The question was which of 12 crystals of three elements would reach a mean nearest-neighbour distance of 1.9726 Å, to within 0.0300 Å. To answer it, the mean nearest-neighbour distance was calculated for one candidate after another with SevenNet-0, using SevenNet 0.13.0. Before the search began, the mean atomic mass of each candidate was known. It is given below.

```
candidate          mean atomic mass (u)
CuSnO2 (I4mm)                     53.56
ScInN2 (R-3m)                     46.95
NbMoSi4 (P4/mmm)                  50.20
Hf2Ni2Sn (P4/mbm)                118.62
Al3PN2 (Imm2)                     23.32
KCrS2 (R-3m)                      38.80
Na4PtO4 (I4/m)                    39.00
MgZn4O5 (R3m)                     36.58
Ni3CuSn2 (P-6m2)                  79.51
CsAgO (I4/mmm)                    85.59
In5Sb3P2 (I-4m2)                 100.13
Ti4NbN5 (R-3m)                    35.44
```

The choice was guided by earlier results for crystals of three elements, in which a higher mean atomic mass was mostly found together with a larger mean nearest-neighbour distance.

The search began with ScInN2. Its mean nearest-neighbour distance came out as 2.2970 Å. To bring the value down, a candidate with a lower mean atomic mass was needed. The choice was Al3PN2, at 23.32 u, and its result was 1.9875 Å. This matched the target of 1.9726 Å, and the search was stopped.